Selection of a crystal from crystals that contain vanadium for a set Sommerfeld coefficient

A search was made among 8 crystals that contain vanadium for a Sommerfeld coefficient of 1.279 mJ/(K²·mol of atoms), within 0.100 mJ/(K²·mol of atoms), with each candidate calculated in turn using PBEsol+DMFT in w2dynamics 1.1.5 on the bands of Quantum ESPRESSO 7.5. The atomic positions and cell shapes were taken from an earlier relaxation with r2SCAN. The calculations assume a paramagnet at 600 K.

Earlier calculations had already provided the quasiparticle mass enhancement for each candidate, as shown below.

| candidate | structure | mass enhancement |
|---|---|---|
| V2Co4Si3Ge | Amm2 | 2.16 |
| VGaNi2 | Heusler | 1.45 |
| V2GaC | P6_3/mmc | 1.21 |
| V2InN | P6_3/mmc | 1.38 |
| TaVC2 | P4/mmm | 1.22 |
| VCo2SiGe | Cmcm | 2.61 |
| VRh12Sb3 | Im-3m | 1.16 |
| V4C3O | R-3m | 1.32 |

For crystals that contain vanadium, previous results indicated that the quasiparticle mass enhancement and the Sommerfeld coefficient mostly rose together, those with a larger quasiparticle mass enhancement having a larger Sommerfeld coefficient. This informed the selection.

Starting with V2InN, the calculation gave 2.387 mJ/(K²·mol of atoms). To lower the result, a candidate with a smaller quasiparticle mass enhancement was selected, namely VRh12Sb3 (1.16). It gave 1.337 mJ/(K²·mol of atoms). This result identified the crystal that had been sought, after two runs.